**Finding the biaxial strain in the (0001) plane that gives BiSbTe2S (R3m) the wanted mean nearest-neighbour distance**

Calculations with VASP at the PBE+D3(BJ) level are employed to determine the biaxial strain in the (0001) plane at which the mean nearest-neighbour distance of BiSbTe2S (R3m) equals 2.908 Å within 0.002 Å. Only the settings -2, -1, 0, +1 and +2 % are accessible to the calculations, which restricts the comparison to these points.

Starting at 0 %, one obtains 2.927 Å.

The result so far was too high, and since stretching a crystal usually moves its atoms apart, the next run used -1 %, which gave 2.918 Å.

On a linear estimate the target lies at about -2.1 %, and at -2 %, the nearest setting available, one obtains 2.909 Å.

The result is therefore close enough to the target, and the search concluded after three runs.

The runs described above are collected in the following table in the order in which they were carried out.

```
strain (%),mean nearest-neighbour distance (Å)
0,2.927
-1,2.918
-2,2.909
```